At which strain along [010] under uniaxial stress does the minimum direct gap of ZrHfTi2O8 (C222) reach 2.300 eV, to within 0.008 eV? Calculations with PBEsol in VASP 6.6.1 answer the question. The available runs cover -2, -1, 0, +1 and +2 % and nothing in between.

The first run, at +2 %, gives 2.321 eV. An extreme setting was tried first, and the result was too high. The settings on the far side of it do not exist, so the search turns to +1 %. This run gives 2.280 eV. Between +1 % and +2 %, neighbours among the available settings, the results bracket the target of 2.300 eV without either landing inside the tolerance. +1 % comes closest, at 2.280 eV. Linear interpolation places the target at about +1.5 %.